### Locating a desired transverse speed of sound among crystals of space group Imma

I searched 16 crystals of space group Imma for a transverse speed of sound of 2.05 km/s within 0.10 km/s. The transverse speed of sound of each candidate was computed individually with SevenNet-l3i5 in SevenNet.

For all candidates the mean atomic mass is known beforehand, as shown here.

| candidate | mean atomic mass (u) |
|---|---|
| MgZnGeO4 | 32.33 |
| CoRh | 80.92 |
| CaZrO3 | 35.86 |
| CdAl2O4 | 32.91 |
| TiVC2 | 30.71 |
| ScAlO3 | 23.99 |
| VSbSe4 | 81.43 |
| Y2ZrHfO7 | 50.87 |
| NaSnS2 | 51.45 |
| BaYO3 | 54.85 |
| TiCoIr | 99.67 |
| MnCoIr | 102.03 |
| TiMoN | 52.61 |
| NiPd | 82.56 |
| BaSrCl2F2 | 55.64 |
| Sn3PbSeS3 | 92.31 |

Earlier results for crystals of space group Imma show that those with a higher mean atomic mass mostly have a lower transverse speed of sound, and I used this to guide the choice.

A first calculation for VSbSe4 gave 1.43 km/s. As the result was below the target, the next candidate needed a lower mean atomic mass. BaSrCl2F2, with 55.64 u, gave 2.03 km/s. With this result inside the tolerance, this crystal is the one sought, found after two runs.